The pressure is sought at which the band gap of H2C3S2 (P2_1/c) reaches 1.027 eV, within 0.030 eV. This is answered by calculations with rVV10 in the unnamed code. Calculations can be carried out at 0, 2, 4, 6 and 8 GPa, and at no other settings.

First, 0 GPa is tried. It gives 1.216 eV. Too high a value was returned by the first run. That run had been made at an extreme setting. For this reason the remaining candidates all lie on one side, and 2 GPa is taken next. The result is 1.030 eV. The target of 1.027 eV is therefore reached within the tolerance. The search stops here.